Finding the share of Zn replaced by Mg that gives Zn2GeSnN4 (Pc) its target lattice parameter c

The question for Zn2GeSnN4 (Pc) is at which share of Zn replaced by Mg its lattice parameter c reaches 5.749 Å, within 0.002 Å. We answer it with PET-OMat-S calculations in UPET. For this study, runs are limited to 0, 25, 50, 75 and 100 %, with nothing in between.

The first run, at 0 %, gives 5.701 Å. Too low at the very first setting, which was already at the edge of the range. So the search can only continue on one side, and 50 % is the next stop. It returns 5.721 Å. Right direction, not enough distance. The next run is further on, at 75 %, and gives 5.730 Å. The step helped but did not reach the target, so the next run goes further, to 100 %. It comes out at 5.749 Å. That result is within the tolerance, which wraps up the search after four runs.